The target is a band gap of 1.398 eV for GaInO3 (P6_3/mmc), within 0.020 eV, and the setting to find is the biaxial strain in the (0001) plane. The runs used PBE in GPAW 26.7.0. The crystal structures had been relaxed with PBEsol before these calculations. We can only run the calculations at -2, -1, 0, +1 and +2 %.

Run one, at -2 %: 1.760 eV.

With the first run at the limit of the range giving a value that was too high, every remaining setting lies on one side of it. Next in line was -1 %, which gave 1.670 eV.

A linear estimate through the last two runs gives about +2.0 %. +2 % is the nearest setting there, with 1.404 eV.

This meets the target of 1.398 eV within the tolerance, and the search stops after three runs.